We want to find which of 14 crystals that contain magnesium has a minimum direct gap of 2.300 eV, within 0.100 eV. We calculate the minimum direct gap for one candidate at a time with HSE06@PBE in GPAW. The calculations use crystal structures that we relax beforehand with PBEsol. Each candidate comes with a known mean atomic mass, listed in the table below.

```
candidate    structure  mean atomic mass (u)
MgZn2Se2S        I-4m2                 57.51
MgSnO3            Pnma                 38.20
MgZn2O3          I-4m2                 33.84
Mg3Zn3SeS5        P3m1                 42.36
SrMgZrHfO6        Pmm2                 47.76
MgZn3Te4          P3m1                 91.36
Mg2Al3InO8          Cm                 26.60
Ca2MgZnI2N2       Cmm2                 56.46
Mg2ZnCdSe4        C2/m                 67.79
MgZnSe2           R-3m                 61.91
Mg2SiGeN4           Pc                 25.67
Mg2ZrHfO6       P4/mmm                 41.43
MgZnHg2S4         P3m1                 77.39
MgBeSe2           R-3m                 47.81
```

Earlier results show a trend for crystals that contain magnesium. When their mean atomic mass is higher, their minimum direct gap is mostly smaller, so I let this guide the choice. The first candidate is MgZn2O3, and its minimum direct gap is 3.232 eV. Because the result is too high, we move to a higher mean atomic mass and choose SrMgZrHfO6 (47.76 u). Its result is 4.856 eV. The result for SrMgZrHfO6 moves away from the target, against the rule of thumb, so the mean atomic mass is not all that counts. We continue the search. With the result above the target, we turn to a higher mean atomic mass. The candidate MgZn3Te4 has a mean atomic mass of 91.36 u and gives 2.208 eV. This matches 2.300 eV within the tolerance, so the search ends here after three runs.